At which strain along [001] under uniaxial stress does the transverse strain of SnPb2S3 (I4/mmm) reach 0.07 %, within 0.02 %? We answer this with PBE calculations in ABINIT. The choice is limited to -1.5, -0.75, +0.75 and +1.5 %. A run at a setting in between is not possible.

The first run, at +1.5 %, gives −0.16 %. The last run gives a value that is too low. The next setting follows from the fact that a crystal that is stretched in one direction usually shrinks across it. It is +0.75 %, and it gives −0.08 %. Fit a straight line to the last two points. It predicts the target at about −0.66 %. So we try −0.75 %, which gives 0.08 %. This is close enough to 0.07 %. The search ends after three runs.